Target: strain normal to the plane of 1.6 % for BaFeCoAs2 (I-4m2), within 0.1 %. Setting to vary: biaxial strain in the (100) plane. Calculations with PBE in VASP 6.6.1. Settings are limited to -2.4, -1.2, +1.2 and +2.4 %. Other values cannot be run.

Initial setting +2.4 %. Got −1.4 %. −1.2 % is next, because a crystal that is stretched in a plane usually gets thinner across it and the value so far is too low. It gives 0.7 %. By a straight line through the last two points, the target lies at about −2.7 %. The run at −2.4 %, the closest setting available, gives 1.5 %. Close enough to 1.6 %. Search done after three runs.